This search fixes the biaxial strain in the (010) plane for which In7As2P3N2 (Cm) reaches a density of 5.458 g/cm³, give or take 0.005 g/cm³. Calculations: GFN1-xTB, tblite 0.8.0. The only settings we can calculate are -1.5, -1, -0.5 and 0 %.

The run at -1 % gives 5.489 g/cm³. So far the value is too high, and stretching a crystal usually lowers its density. This points to -0.5 % as the next setting. It gives 5.458 g/cm³. That lies close enough to 5.458 g/cm³, and the search ends after two runs.